Using VASP 6.6.1 and PBE, we sought the biaxial strain in the (10-10) plane at which the mean nearest-neighbour distance of AlN (wurtzite) comes to 1.9012 Å, with a tolerance of 0.0010 Å. Runs are available only at -2.4, -1.6, -0.8 and 0 %.

The first run, at −0.8 %, gives 1.8942 Å. Because stretching a crystal usually moves its atoms apart, a result that is too low points to 0 %. That run gives 1.9016 Å. That is within tolerance, so no further run is needed. The search took two runs.